### Search over share of Te replaced by Se for the lattice parameter b of TiWTe4 (single layer)

Target for TiWTe4 (single layer): lattice parameter b of 5.8911 Å, tolerance 0.0200 Å. The setting varied is share of Te replaced by Se. Calculations use MACE-MPA-0 in MACE. We can compute at 0, 25, 50, 75 and 100 %, and at no setting in between.

Starting at 50 %: 6.0657 Å. The value is above target. To find the direction, a second run at 25 % gives 6.1807 Å.

Direction reversed. Run at 75 % returns 5.9903 Å. Moving further in the same direction, to 100 %: 5.9015 Å. Close enough to the target of 5.8911 Å. Search finished.